### Which of the crystals of space group P3m1 has the wanted minimum optical phonon frequency

Calculations with LDA in SIESTA are used to find which of 12 crystals of space group P3m1 reaches a minimum optical phonon frequency of 118 cm⁻¹, within 3 cm⁻¹. We go through the candidates one by one. Before we begin, it helps to see what is known. Earlier calculations give the following mean nearest-neighbour distances for the candidates.

| candidate | mean nearest-neighbour distance (Å) |
|---|---|
| Hg4TeSe2S | 2.6185 |
| Zn4TeSe2S | 2.4139 |
| Al2GaSb2As | 2.5459 |
| Ga2CS | 2.0540 |
| Mg3Te2Se | 2.6677 |
| In2PN | 2.2605 |
| CdGeSe | 2.7630 |
| Cd4TeSe2S | 2.5929 |
| MgCdHgS3 | 2.4746 |
| CuAgBr2 | 2.4463 |
| ZnGeN2 | 1.8679 |
| CdZnS2 | 2.3604 |

A trend from earlier results guides the choice. Among crystals of space group P3m1, those whose mean nearest-neighbour distance is larger mostly have a minimum optical phonon frequency that is lower.

First in line is Cd4TeSe2S. The calculated minimum optical phonon frequency is 21 cm⁻¹.

Too low. To bring the value up, we move to a smaller mean nearest-neighbour distance. The next candidate is ZnGeN2 with 1.8679 Å, and it gives 120 cm⁻¹.

That value is near enough to the target, and we stop here with this crystal.